## Maximum atomic spin moment of FeNiB (Ima2) as a function of pressure

Calculations with PBEsol in GPAW 26.7.0 determine the pressure at which the maximum atomic spin moment of FeNiB (Ima2) comes to 1.78 μB, within 0.01 μB. The available settings are limited to 0, 4, 8 and 16 GPa.

Starting at 0 GPa gives a value of 1.84 μB.

The starting setting lay at the limit of the range, and its value exceeded the target. All remaining candidates lay on one side of it. 4 GPa was tried next and gave 1.78 μB. This lies within the tolerance of the target, so the search ends.